Runs with PBE in VASP determine the biaxial strain in the (0001) plane at which CoPd (P-3m1) has a volume per atom of 13.18 Å³, within 0.02 Å³. Only the settings -3, -2, -1 and 0 % are available for this search.

At -3 %, the first calculation gives 12.84 Å³. The value so far is too low. Since stretching a crystal usually gives it more volume, the search moves to -2 %, which gives 13.01 Å³. The last two runs, joined by a straight line, point to about -1.0 %. The search takes -1 %, the nearest available, and obtains 13.17 Å³. This meets the target of 13.18 Å³ within the tolerance, so no further run follows.